Crystals of space group Pm-3m: matching a target bulk modulus

The task is to find which of 9 crystals of space group Pm-3m has a bulk modulus of 159 GPa, within 7 GPa. The bulk modulus is calculated for one candidate at a time, with PBE in Quantum ESPRESSO 7.5.

The volume per atom of every candidate is known from earlier calculations. It is listed below.

| candidate | volume per atom (Å³) |
|---|---|
| YTi3N4 | 10.895 |
| Sc3InN4 | 11.885 |
| Na4HCl3 | 21.876 |
| Sc3AlN4 | 10.872 |
| Na4Br3F | 24.805 |
| Sc3PbC | 18.927 |
| Mn3PdN | 12.134 |
| Te | 32.738 |
| Sc3GaN4 | 11.165 |

The candidates are crystals of space group Pm-3m. For such crystals of space group Pm-3m, earlier results link a larger volume per atom with a lower bulk modulus in most cases. The choice relies on this link.

The search starts with Te. The result is 50 GPa. The result is too low. Next comes Na4Br3F, with a smaller volume per atom of 24.805 Å³. Its value is 22 GPa. With Na4Br3F, the result drifted away from the target. So the volume per atom is only a rough guide. The search goes on. A value below the target calls for a crystal with a smaller volume per atom. The choice falls on Sc3InN4 (11.885 Å³), which yields 189 GPa. Drawn straight through the last two results, the line meets the target near 14.206 Å³ in volume per atom. Mn3PdN comes nearest of the rest, at 12.134 Å³. The value is 154 GPa. The match is found. The search ends here, after four runs.